Here we search for the pressure that brings the band gap of Zn2Cd3HgTe6 (P3m1) to 0.599 eV within 0.010 eV, using SCAN in VASP. Before these calculations, the structures had been relaxed with PBE, which is not the method used for the values here. Keep in mind that runs are possible only at 0, 1.5, 3, 4.5 and 6 GPa.

The starting run at 0 GPa comes out at 0.395 eV. The first run used a setting at one end of the range, and its value came out too low. That leaves only settings on one side, so the next run uses 3 GPa, which gives 0.567 eV. That step helped but did not reach the target, so we continue to 4.5 GPa and get 0.634 eV. The settings 3 GPa and 4.5 GPa are neighbours, and 0.599 eV lies between their results. Since neither is close enough, we report 3 GPa as the nearest, with 0.567 eV. A straight line between the two results would give 0.599 eV at about 3.7 GPa.